Using UPET 0.3.1 with PET-OMAD-S, we calculate the Young's modulus of 13 crystals of space group Cm that contain phosphorus one at a time, until one reaches 87.5 GPa within 2.0 GPa.

From earlier calculations, the formation energy of each candidate is already known. The values are listed below.

| candidate | formation energy (eV/atom) |
|---|---|
| In6AsP5 | -0.20 |
| AlIn3SbAsP2 | -0.18 |
| Al2InBiP2 | -0.21 |
| Ga6AsP5 | -0.38 |
| Al4GaInP6 | -0.47 |
| Al6Sb2As3P | -0.32 |
| Al2InSbP2 | -0.30 |
| Ta2SbPS2 | -0.72 |
| AlGa2As2P | -0.38 |
| Al2InAsP2 | -0.41 |
| Al3Ga3SbAs3P2 | -0.35 |
| Al2B4Sb2As3P | 0.08 |
| AlIn5As3P3 | -0.24 |

For crystals of space group Cm that contain phosphorus, earlier results suggest a simple trend: the formation energy and the Young's modulus tend to move in opposite directions, so a higher formation energy mostly means a lower Young's modulus. We let this trend guide the search.

1. The calculation for Al4GaInP6 comes first and gives 101.5 GPa.
2. This is too high, so we turn to a crystal with a higher formation energy: Al3Ga3SbAs3P2, whose formation energy is -0.35 eV/atom. It gives 96.0 GPa.
3. From a linear estimate based on the last two runs, the target should lie at a formation energy near -0.16 eV/atom. The closest candidate left is AlIn3SbAsP2, with -0.18 eV/atom. Its result is 68.1 GPa.
4. A linear estimate gives a formation energy of about -0.30 eV/atom. Among the remaining candidates, Al2InSbP2 comes closest at -0.30 eV/atom. It gives 82.3 GPa.
5. The last two results give a linear estimate. The target should lie at a formation energy of about -0.34 eV/atom. Among those left, Al6Sb2As3P is closest at -0.32 eV/atom. It yields 86.3 GPa.

With this, the target of 87.5 GPa is met, and the search among the crystals ends.